Screening of crystals that contain calcium by elastic constant C11

Among 12 crystals that contain calcium, a crystal with an elastic constant C11 of 44.53 GPa is sought, within a tolerance of 9.00 GPa. Each candidate is calculated in turn, with MACE-MPA-0 in MACE.

The table below lists the formation energy of the candidates, taken from previous calculations.

\begin{tabular}{lr}
\hline
candidate & formation energy (eV/atom) \\
\hline
CaCu2PbSe4 (P4/mmm) & -0.5604 \\
CaMg4Ta (P-6m2) & 0.2578 \\
Ca3BiAs2P (P-6m2) & -0.5514 \\
CaZn2CdO4 (P3m1) & -1.7513 \\
CaLaAlO4 (I4mm) & -3.3463 \\
CaRu2O6 (P-31m) & -1.5675 \\
Ca3Au8 (Im-3m) & -0.4916 \\
Ca2ZrHfO6 (P4/mmm) & -3.3133 \\
CaTa3Pb2O9 (P4/mmm) & -2.4704 \\
Ca2LaRuO6 (R-3) & -2.5231 \\
Ca4ZnO5 (I4/mmm) & -2.7321 \\
Ca2Zn5Ni5 (P-3m1) & -0.2343 \\
\hline
\end{tabular}

Previous results for crystals that contain calcium point to an opposing tendency, namely that a higher formation energy mostly accompanies a lower elastic constant C11. This informs the choice.

The search began with Ca4ZnO5. Its elastic constant C11 came out as 204.59 GPa.

Too high. Following the rule of thumb, Ca3BiAs2P was chosen next for its higher formation energy of -0.5514 eV/atom, and it gave 50.61 GPa.

The result matches the target of 44.53 GPa, so this is the crystal that was looked for. The search took two runs.